At which strain along [100] under uniaxial stress does the mean nearest-neighbour distance of TaV2MoO8 (Cmmm) reach 1.9760 Å, within 0.0008 Å? Calculations with PBE in VASP answer this. Calculations can be done at -2.25, -1.5, -0.75 and 0 % and at no other setting.

Starting at -0.75 %, the result is 1.9785 Å.

It is known that stretching a crystal usually moves its atoms apart. With the current value too high, the search continues at -2.25 %, which yields 1.9702 Å.

By a linear estimate from the last two runs, the target lies at about -1.20 %. The next run is at -1.5 %, the nearest available setting, and gives 1.9746 Å.

The search ends without a setting within the tolerance. Between -1.5 % and -0.75 %, which are adjacent, the result crosses 1.9760 Å, and -1.5 % comes closest with 1.9746 Å. Interpolating linearly between them gives roughly -1.23 %.